The aim was to find which of 11 germanium-doped crystals that contain silicon had a substitution energy of 0.7 eV, within 0.1 eV. The substitution energy was calculated with PBEsol in Quantum ESPRESSO, one candidate at a time.

The distance to the site's neighbours of each candidate was known from earlier calculations and is listed in the table below.

```
candidate  crystal structure                      defect  mean distance to neighbours (Å)
Ba3SrSi8                 R32  Ge-doped, cell of 24 atoms                            2.494
SrSi2                 P4_332  Ge-doped, cell of 24 atoms                            2.444
RuSi                   P2_13  Ge-doped, cell of 32 atoms                            2.726
Si3N4                  I-43d  Ge-doped, cell of 28 atoms                            2.162
YRu2Si2               I4/mmm  Ge-doped, cell of 25 atoms                            2.438
NiSi                    Pmmn  Ge-doped, cell of 32 atoms                            2.404
Ni2SiO4               spinel  Ge-doped, cell of 28 atoms                            1.791
Ti5Si3              P6_3/mcm  Ge-doped, cell of 32 atoms                            2.719
SiC                   P6_3mc  Ge-doped, cell of 32 atoms                            1.951
ZrCuSi2               P4/nmm  Ge-doped, cell of 32 atoms                            2.725
Si4SnC5                 P3m1  Ge-doped, cell of 30 atoms                            1.996
```

The choice of candidates followed earlier results for germanium-doped crystals that contain silicon, in which a larger distance to the site's neighbours mostly came with a lower substitution energy. First, Ge-doped ZrCuSi2 was calculated, giving 0.1 eV. A result that low called for a smaller distance to the site's neighbours. The next candidate, Ge-doped Ti5Si3, with a distance to the site's neighbours of 2.719 Å, gave 0.2 eV. Since the value was below the target, the search moved to a smaller distance to the site's neighbours with Ge-doped Ba3SrSi8, at 2.494 Å, which gave −0.1 eV. Contrary to the rule of thumb, Ge-doped Ba3SrSi8 gave a result further from the target. The distance to the site's neighbours evidently did not decide everything, and the search continued. A result that low called for a smaller distance to the site's neighbours. The next candidate, Ge-doped NiSi, with a distance to the site's neighbours of 2.404 Å, gave 0.7 eV. This crystal met the tolerance, and the search stopped after four runs.